## Selection of a crystal with a given density from crystals of the Cu3Au type

This search determines which of 11 crystals of the Cu3Au type reaches a density of 6.993 g/cm³ within 0.400 g/cm³. The density is obtained with PBE in Quantum ESPRESSO, for one candidate per run. The following table gives the mean atomic mass of every candidate, which is available in advance.

\begin{tabular}{lr}
\hline
candidate & mean atomic mass (u) \\
\hline
Li3Cd & 33 \\
TaCo3 & 89 \\
La3Sn & 134 \\
AgPb3 & 182 \\
MnPd3 & 94 \\
Mg3Al & 25 \\
Pd3Ir & 128 \\
NiMo3 & 87 \\
LiPt3 & 148 \\
La3In & 133 \\
LaTl3 & 188 \\
\hline
\end{tabular}

Selection rule, valid for crystals of the Cu3Au type: a higher mean atomic mass mostly indicates a higher density, according to earlier results.

1. For LaTl3, the first crystal calculated, the density comes out as 10.605 g/cm³.
2. To lower the result, La3Sn is chosen, whose mean atomic mass is lower (134 u). Its value is 6.910 g/cm³.

This crystal meets the criterion, which concludes the search.